To identify which of 10 films that contain tin reaches an ionisation energy of 6.5 eV, within 0.1 eV, the candidates are calculated in turn with PBE in Quantum ESPRESSO 7.5. Values of the mean nearest-neighbour distance, obtained in earlier calculations, are given for each candidate in the following table.

```
candidate	crystal structure	film	mean nearest-neighbour distance (Å)
TiSnO4(010)	Cmmm	6.7 Å	1.9620
ZnSnN2(11-20)	R3m	3.4 Å	1.9430
SnTe(001)	rock salt	9.6 Å	3.0991
SnF2(001)	P4_12_12	6.4 Å	2.1803
Ba2Sn(010)	Pnma	11.4 Å	3.4750
CaSnO3(001)	Pnma	8.4 Å	2.1180
SnSiO4(110)	I4_1/amd	4.6 Å	1.7486
SnPb2Se2S(11-20)	P3m1	8.6 Å	2.7730
SnGeSiC(11-20)	P3m1	7.5 Å	2.0592
Sr2TiSnO6(100)	I4/m	8.5 Å	2.0537
```

Earlier results for films that contain tin show that a larger mean nearest-neighbour distance mostly goes with a lower ionisation energy. This is used to guide the choice.

The search starts with SnPb2Se2S(11-20), giving 4.5 eV. As the value is too low, SnGeSiC(11-20) is calculated next, its mean nearest-neighbour distance being smaller at 2.0592 Å. The result is 4.6 eV. Too low a value is obtained, so the search moves to a smaller mean nearest-neighbour distance. For SnSiO4(110), with 1.7486 Å, the result is 7.9 eV. From a linear estimate through the last two results, the target corresponds to a mean nearest-neighbour distance of about 1.8804 Å. The closest remaining candidate is ZnSnN2(11-20), with 1.9430 Å, which yields 5.5 eV. No crystal was found. To reach 6.5 eV, a mean nearest-neighbour distance between 1.7486 Å and 1.9430 Å would be required according to the results and the search rule, and no untried candidate has one. The value for ZnSnN2(11-20), 5.5 eV, came closest.